Here I determine the biaxial strain in the (001) plane at which SiGeSn2 (P-4m2) reaches a strain normal to the plane of 0.85 %, within 0.09 %, by calculation with PBEsol in GPAW 26.7.0. Runs are only possible at -1, -0.5, +0.5 and +1 %.

The first run, at -0.5 %, gives 0.47 %. So far the value is too low. From physics, a crystal that is stretched in a plane usually gets thinner across it. I therefore continue with -1 %, and the result is 0.91 %. This is within the tolerance, so the search ends here after two runs. Interpolation between the runs places exactly 0.85 % near -0.932 %.